This entry identifies which of 8 films that contain sulfur has an ionisation energy of 5.39 eV, within 0.10 eV. It calculates the ionisation energy for one candidate at a time with HSE06 in Quantum ESPRESSO. Before these calculations, a relaxation with PBEsol fixed the crystal structures.

Earlier calculations give the band gap of each candidate, as the following table lists.

<table>
<tr><th>candidate</th><th>crystal structure</th><th>film</th><th>band gap (eV)</th></tr>
<tr><td>K2SCl2O5(010)</td><td>–</td><td>11 Å, S at the surface</td><td>4.71</td></tr>
<tr><td>Ti3S2O4(001)</td><td>–</td><td>7 Å, S at the surface</td><td>2.03</td></tr>
<tr><td>Cu2S(001)</td><td>–</td><td>8 Å, Cu at the surface</td><td>2.14</td></tr>
<tr><td>CaS(001)</td><td>rock salt</td><td>8.5 Å</td><td>3.57</td></tr>
<tr><td>Li2Cu4S3(001)</td><td>–</td><td>8 Å, Li at the surface</td><td>1.59</td></tr>
<tr><td>Cu4Ag2S3(001)</td><td>–</td><td>8 Å, Ag at the surface</td><td>1.58</td></tr>
<tr><td>Cu4Au2S3(001)</td><td>–</td><td>8 Å, Au at the surface</td><td>1.91</td></tr>
<tr><td>KHS(110)</td><td>Pmc2_1</td><td>4.1 Å</td><td>3.85</td></tr>
</table>

In earlier results for films that contain sulfur, the ionisation energy is mostly higher when the band gap is larger. The candidates are chosen with this in mind. The first candidate is K2SCl2O5(010). Its ionisation energy is 7.06 eV. The result exceeds the target. The search moves to a smaller band gap and takes CaS(001) (3.57 eV), which gives 5.43 eV. This crystal meets the target of 5.39 eV, so no further candidate follows.